### The minimum optical phonon frequency across crystals of space group Cm and the search for a match

The question here is which of 14 crystals of space group Cm has a minimum optical phonon frequency of 52 cm⁻¹ to within 3 cm⁻¹. We calculate the minimum optical phonon frequency candidate by candidate with PET-MAD-S 1.6, using UPET 0.3.1.

We start from the bulk modulus values of the candidates, which earlier calculations have already provided.

| candidate | bulk modulus (GPa) |
|---|---|
| In3BAs2P2 | 69.60 |
| WMoSbP3 | 149.33 |
| YAl3Ga2N6 | 179.04 |
| TaNbW2As8 | 120.76 |
| GaIn5As3N3 | 86.94 |
| Al3GaIn2N6 | 180.50 |
| HfMo2N3 | 268.97 |
| Zr4HfNbN6 | 216.14 |
| YAl3In4N8 | 154.62 |
| Zr3Hf3CN5 | 239.02 |
| Ga2In4As3N3 | 90.78 |
| AlIn2AsP2 | 65.69 |
| Si3Ge3C | 95.70 |
| GaIn2BiSb2 | 40.29 |

Earlier work on crystals of space group Cm shows that their bulk modulus and minimum optical phonon frequency mostly rise together: a higher bulk modulus tends to mean a higher minimum optical phonon frequency. This informs our choice.

For YAl3In4N8, the first candidate, we obtain 80 cm⁻¹. Being above the target, this calls for a candidate with a lower bulk modulus. GaIn5As3N3, at 86.94 GPa, gives 54 cm⁻¹. This is close enough to 52 cm⁻¹ to satisfy the tolerance, and we take this crystal as the result.